At which biaxial strain in the (001) plane does the mean nearest-neighbour distance of NaGa4 (I4/mmm) reach 2.6388 Å, within 0.0020 Å? Calculations with r2SCAN in VASP can answer this. Runs were possible at a fixed set of settings only. These were -3.6, -2.4, -1.2 and 0 %.

The search begins at 0 %, with a result of 2.6707 Å. The search tries −2.4 % next and gets 2.6487 Å. The reason for this choice is simple. The value was too high, and stretching a crystal usually moves its atoms apart.

Draw a straight line through the last two points. It reaches the target near −3.5 %. At −3.6 %, the nearest option, the result is 2.6384 Å. That is within the tolerance, and the search ends.

For reference, the table shows each run from the search above, in the order they were made.

| strain (%) | mean nearest-neighbour distance (Å) |
|---|---|
| 0 | 2.6707 |
| −2.4 | 2.6487 |
| −3.6 | 2.6384 |